## Finding a prescribed formation energy within crystals of space group P3m1 that contain selenium

Using rVV10 in VASP, we calculate the formation energy of one candidate after another from 10 crystals of space group P3m1 that contain selenium until one comes within 0.0300 eV/atom of -0.2841 eV/atom.

Earlier calculations give the mean nearest-neighbour distance for every candidate, as set out in the following table.

| candidate | mean nearest-neighbour distance (Å) |
|---|---|
| ZrSnSeS3 | 2.6293 |
| Pb2Te5SeC | 2.9418 |
| Ti3VSe2S6 | 2.4649 |
| NbReTeSe3 | 2.6344 |
| TaW3Se2S6 | 2.4811 |
| TiSnSeS3 | 2.5545 |
| TaReTeSe3 | 2.6324 |
| Mo4Te7Se | 2.7400 |
| VRe3Se2S6 | 2.4365 |
| HfSnSeS3 | 2.6179 |

The choice is guided by earlier results for crystals of space group P3m1 that contain selenium, in which those with a larger mean nearest-neighbour distance mostly have a higher formation energy as well.

The search begins with Mo4Te7Se, for which the calculation gives -0.2119 eV/atom. Since the value exceeds the target, the next candidate should have a smaller mean nearest-neighbour distance. This is NbReTeSe3, at 2.6344 Å, which yields -0.2995 eV/atom. That matches the target, -0.2841 eV/atom, and the search ends here.